Screening of crystals of space group R-3c that contain fluorine for a target lattice parameter a

Among 8 crystals of space group R-3c that contain fluorine, a crystal with a lattice parameter a of 4.9285 Å (tolerance 0.0200 Å) was sought. Each candidate was calculated in turn with SevenNet-l3i5 in SevenNet 0.13.0. The table below gives the known mean atomic mass for every candidate.

```
candidate	mean atomic mass (u)
CrF3	27
GaF3	32
FeF3	28
ZnHgF3	65
Cu2F3	37
AlF3	21
Li2F3	14
InF3	43
```

The choice was guided by earlier results for crystals of space group R-3c that contain fluorine, among which a higher mean atomic mass mostly went with a larger lattice parameter a.

CrF3 was calculated first. Its lattice parameter a came out at 5.1060 Å.

The value was above the target. AlF3 followed, with a lower mean atomic mass of 21 u, and yielded 5.0385 Å.

With the result too high, the search moved to a lower mean atomic mass: Li2F3 (14 u), which gave 4.8494 Å.

Result: no crystal found. The rule used for the search, together with the results obtained, indicated a mean atomic mass between 14 u and 21 u. None of the candidates not yet tried lay within those limits. The closest was Li2F3, at 4.8494 Å. In total, three runs were made.